The aim is to find, among 10 crystals that contain antimony, a crystal whose minimum direct gap is 0.62 eV to within 0.04 eV. Each candidate is calculated in turn with WC using FLEUR MaX-R8.1. The geometries used here come from an earlier relaxation with PBEsol.

Each candidate comes with a known mean atomic mass, listed here.

```
candidate  structure  mean atomic mass (u)
Al2BiSb          R3m                  96.2
Ga3SbP2        I-4m2                  65.5
Al3Sb2As        Imm2                  66.6
K3Sb        P6_3/mmc                  59.8
B2SbAs           R3m                  54.6
Ca2SbCl         P3m1                  59.3
Al2InSb3        P3m1                  89.0
KSnSb         P6_3mc                  93.2
K3Sb           Fm-3m                  59.8
AlGaSbP         Pmm2                  62.4
```

Among crystals that contain antimony, earlier results indicate that a higher mean atomic mass usually goes with a smaller minimum direct gap. That trend is used to guide the search.

Starting with KSnSb, the calculation gives 0.38 eV. The value falls short, so the next choice is Al2InSb3, whose mean atomic mass of 89.0 u is lower. Its result is 0.62 eV. That does it: Al2InSb3 gives 0.62 eV, found in two runs.